I want to find which of the 15 crystals of three elements reaches a maximum zone-centre phonon frequency without LO shift of 1691.35 cm⁻¹, within 20.00 cm⁻¹. To answer this I calculate one candidate at a time with r2SCAN in VASP 6.6.1. From earlier calculations I already have the mean nearest-neighbour distance of every candidate. They are listed here.

| candidate | structure | mean nearest-neighbour distance (Å) |
|---|---|---|
| CdGeAs2 | I-42d | 2.498 |
| MgCdSe2 | R3m | 2.593 |
| AlInAu6 | P4/mmm | 2.866 |
| Sc2BN3 | P-3m1 | 2.084 |
| ZrSiSe | P4/nmm | 2.697 |
| GaCd3N | Pm-3m | 2.487 |
| Sc3AlN4 | Cmmm | 2.178 |
| Cd3BN3 | P4/mmm | 1.895 |
| GaAl3N4 | Pmm2 | 1.895 |
| Mg2SeS | I-42d | 2.483 |
| NbAl6W | P4/mmm | 2.699 |
| Y2Sc3N5 | Immm | 2.298 |
| KCoO2 | R-3m | 2.117 |
| Cu3AsS4 | P-43m | 2.264 |
| Hf2GeO6 | Immm | 2.103 |

Earlier results for crystals of three elements show that those with a larger mean nearest-neighbour distance mostly have a lower maximum zone-centre phonon frequency without LO shift. This relation guides the choice among the candidates.

The first calculation, for MgCdSe2, gives a maximum zone-centre phonon frequency without LO shift of 282.96 cm⁻¹. The value lies below the target, which points to a smaller mean nearest-neighbour distance. The next candidate is Cd3BN3, with 1.895 Å, and it yields 1701.30 cm⁻¹. That matches the target of 1691.35 cm⁻¹, and the search ends after two runs.